**Among crystals of space group Imm2 that contain nitrogen: which crystal has the minimum direct gap we need**

Our candidates are 10 crystals of space group Imm2 that contain nitrogen. The goal is a minimum direct gap of 2.0 eV, within 0.1 eV. Each calculation uses r2SCAN in the unnamed code and covers one crystal.

The mean atomic mass is already known for every candidate. Here it is:

```
candidate,mean atomic mass (u)
Al2Ga3N5,33.32
YScAlN3,33.81
ScGa2N3,37.74
YScInN3,48.45
Hf3Pb3N8,90.65
AlGa2N3,34.74
Ga5AsP3N,53.05
Zr3Hf3N8,65.80
Al5AsP3N,31.68
Sc3GaInN5,38.94
```

Earlier results for crystals of space group Imm2 that contain nitrogen show that those with a higher mean atomic mass mostly have a smaller minimum direct gap. We use this to guide the choice.

1. We begin with Hf3Pb3N8 and get 0.2 eV.
2. We are below the target. So we look for a lower mean atomic mass. YScInN3, at 48.45 u, gives 2.0 eV.

It meets the target within the tolerance. We have found our crystal.